The question was which of these 11 crystals that contain niobium has a quasiparticle mass enhancement of 1.20, give or take 0.01. I ran the candidates one by one with PBEsol+DMFT in w2dynamics. The structures were relaxed first, with r2SCAN. These calculations used them as they were. DMFT describes the paramagnet at 600 K. Earlier calculations give the maximum lasting d-shell moment for each candidate:

| candidate | structure | max. lasting moment of a d shell (μB) |
|---|---|---|
| Nb3Cu4 | I4/mmm | 0.18 |
| ZrNb2CN2 | Imm2 | 0.08 |
| NbMoN2 | P-6m2 | 0.08 |
| Nb2GaC | R3m | 0.07 |
| HfTaNb2C2 | P3m1 | 0.07 |
| NbAl | P4/mmm | 0.09 |
| ZrTa8Nb | P-1 | 0.15 |
| Nb4N3 | I4/mmm | 0.09 |
| NbPbO3 | cubic perovskite | 0.20 |
| TaNbGe | I4/mmm | 0.10 |
| ZrTi2NbN4 | P4/mmm | 0.10 |

I chose by maximum lasting d-shell moment. In earlier results for crystals that contain niobium, crystals with a larger maximum lasting d-shell moment mostly have a larger quasiparticle mass enhancement.

The first run was for Nb3Cu4. It gave a quasiparticle mass enhancement of 1.16. That is too low, so I picked a crystal with a larger maximum lasting d-shell moment: NbPbO3, at 0.20 μB. It gave 1.20. This one fits, so I stopped here.